### Search over share of Al replaced by Y for a target mean nearest-neighbour distance of Al2O3 (R-3c)

Calculations with PBEsol in the unnamed code are used to find the share of Al replaced by Y at which the mean nearest-neighbour distance of Al2O3 (R-3c) comes to 1.96 Å, within 0.02 Å. The choice of setting is confined to 0, 25, 50, 75 and 100 %, as runs cannot be performed anywhere else.

A first run was made at 25 %, giving 1.91 Å.

This value is too low, and from a single run the direction of the correction cannot be told, so a second run was made at 50 %. It gave 1.96 Å.

The result lies within the tolerance of the target, and no further runs are made. In total, two runs were required.